Calculations with PBEsol, performed in Quantum ESPRESSO, are used to find the pressure that brings the volume per atom of Al2CoRu (P4/mmm) to 11.95 Å³ within 0.02 Å³. Runs are possible at 0, 3, 6 and 9 GPa only, and no other settings were considered.

A first run at 0 GPa gives 12.28 Å³. Because pressure lowers the volume per atom, and the current value is too high, the search was moved to 6 GPa. There, 11.94 Å³ was obtained.

The result therefore agrees with the target of 11.95 Å³ within the tolerance, so no further runs were made. In total, two runs were required. By interpolating between the calculated points, a setting of about 5.82 GPa is estimated for a value of exactly 11.95 Å³.